Calculations with MACE-MPA-0 in MACE were used to locate the share of Ti replaced by Hf at which the lattice parameter a of Ti3Co3SiGe2 (P-6) came to 6.413 Å, within 0.010 Å. Only the settings 0, 33.3, 66.7 and 100 % were available for the calculations.

At 0 %, the initial run resulted in 6.151 Å. With the first result too low at an end of the available range, all remaining candidates lay on a single side. 33.3 % was tried next and gave 6.227 Å. The last step went in the right direction but not far enough, so the next run was made further on, at 100 %. It gave 6.446 Å. Since the target fell between the values obtained at 33.3 % and 100 %, an intermediate run at 66.7 % followed and yielded 6.372 Å. No setting satisfied the tolerance. The target of 6.413 Å fell between the results for 66.7 % and 100 %, which are neighbours among the available settings. 100 % gave the nearest value, 6.446 Å. A straight-line interpolation between the two results reached the target at about 85 %.

The runs described above were made in the order shown below.

| share replaced (%) | a (Å) |
|---|---|
| 0 | 6.151 |
| 33.3 | 6.227 |
| 100 | 6.446 |
| 66.7 | 6.372 |